We search among 10 crystals of the Cu3Au type for one with a density of 3.55 g/cm³ within 0.50 g/cm³, computing one candidate after the other with PBE in VASP.

The mean atomic mass is known beforehand for every candidate, as the table shows.

| candidate | mean atomic mass (u) |
|---|---|
| La3N | 107.68 |
| ZrV3 | 61.01 |
| Pt3S | 154.32 |
| InB3 | 36.81 |
| Mn3O | 45.20 |
| Re3I | 171.38 |
| Ta3Br | 155.69 |
| CoCl3 | 41.32 |
| BP3 | 25.93 |
| Sr3Pt | 114.49 |

Among crystals of the Cu3Au type, a higher mean atomic mass mostly goes with a higher density, according to earlier results. This guides our choice of candidates.

We start with Sr3Pt, which gives 5.58 g/cm³. That is too high, so we take a crystal with a lower mean atomic mass: La3N, with 107.68 u. It gives 7.61 g/cm³. This result for La3N departs from the target despite its mean atomic mass, so the rule of thumb has limits. The search goes on. We need a lower mean atomic mass and take ZrV3, with 61.01 u. It returns 6.25 g/cm³. We need a lower mean atomic mass and take InB3, with 36.81 u. It returns 5.34 g/cm³. Too high, so we turn to a lower mean atomic mass and pick BP3 (25.93 u). The result is 3.40 g/cm³. The result satisfies the target 3.55 g/cm³, so the search ends here. It takes five runs.